Which of 11 crystals that contain zirconium has a formation energy of −3.38 eV/atom, within a tolerance of 0.08 eV/atom? To answer this, the formation energy of individual candidates is calculated in turn with PBEsol in VASP 6.6.1. The following table lists the volume per atom of the candidates, taken from earlier calculations.

| candidate | structure | volume per atom (Å³) |
|---|---|---|
| BaNaZrNbO6 | F-43m | 13.51 |
| Zr3Ti2N5 | C2/m | 10.89 |
| Zr3Sn | Fm-3m | 21.38 |
| Ba2ZrHfN4 | P4mm | 17.79 |
| ZrSe | NiAs type | 19.31 |
| Zr2TiNb2N5 | R-3m | 10.76 |
| Zr2HfTiO8 | Amm2 | 10.70 |
| Zr2Se3S | C2 | 30.76 |
| ZrNbSn2O6 | Pmm2 | 13.87 |
| Zr3HfCN3 | R3m | 11.94 |
| Zr4CoIr3Sb4 | P-43m | 20.16 |

Among crystals that contain zirconium, a larger volume per atom has generally been found to accompany a higher formation energy in earlier results. The selection of candidates is guided accordingly.

1. Starting with ZrSe, the calculated formation energy is −1.41 eV/atom.
2. To lower the result, a candidate with a smaller volume per atom is selected, namely Zr2HfTiO8 (10.70 Å³). It yields −3.41 eV/atom.

The result matches the target of −3.38 eV/atom within the tolerance, so this crystal is identified as the one sought.